A crystal with a maximum zone-centre phonon frequency without LO shift of 379.29 cm⁻¹ within 20.00 cm⁻¹ is sought among 10 crystals of three elements. The calculations, performed one candidate at a time, employ PBE in VASP. Previously calculated values of the bulk modulus are available for all candidates and are reported in the table that follows.

```
candidate	structure	bulk modulus (GPa)
CsK3Cl4	R-3m	16
GeSiC2	P-4m2	192
Sc3SnB	Pm-3m	83
Al2CoRu	P4/mmm	188
Zn4Se3S	Pm-3m	75
AlIn4As5	R3m	51
TaSiC2	P-4m2	194
LiBeP	P4/nmm	63
YbScSi2	Amm2	74
HfSiO4	I4_1/amd	218
```

Among crystals of three elements, previous calculations indicate that a higher bulk modulus generally accompanies a higher maximum zone-centre phonon frequency without LO shift, and the selection is made accordingly. Calculation of the maximum zone-centre phonon frequency without LO shift of CsK3Cl4, the first candidate, gives 178.81 cm⁻¹. The result being too low, the search proceeds to YbScSi2, whose bulk modulus of 74 GPa is higher. It returns 384.06 cm⁻¹. This identifies the crystal sought, and no further candidates need to be examined.